You vary the share of Na replaced by Ag for NaLiSe (half-Heusler) until its volume per atom comes to 21.0 Å³ within 0.1 Å³. The calculations run in GPAW with PBE. Only the settings 0, 25, 50, 75 and 100 % are available for runs.

The search begins at 100 %, which gives 20.5 Å³. The first value is too low, and the setting behind it already lies at the edge of the range. The remaining candidates all lie on one side, and 75 % comes next. It yields 21.0 Å³. That meets the target within the tolerance. The search ends here, after two runs.